**Finding the pressure at which Li16Sb2N8O (R-3) reaches a set band gap**

The task is to find the pressure at which Li16Sb2N8O (R-3) has a band gap of 2.58 eV, to within 0.02 eV. I use PBE in Quantum ESPRESSO 7.5 for the runs. In this workflow I am limited to the settings 0, 3, 6 and 9 GPa.

The first run, at 0 GPa, gives 2.44 eV. Because the first run, at the end of the range, gave a value that was too low, I could only move in one direction. I chose 6 GPa and obtained 2.71 eV. Drawing a straight line through the last two points, I expect the target at about 3.1 GPa. The run at 3 GPa, the nearest setting, gives 2.58 eV. That is within the tolerance, so the search stops here.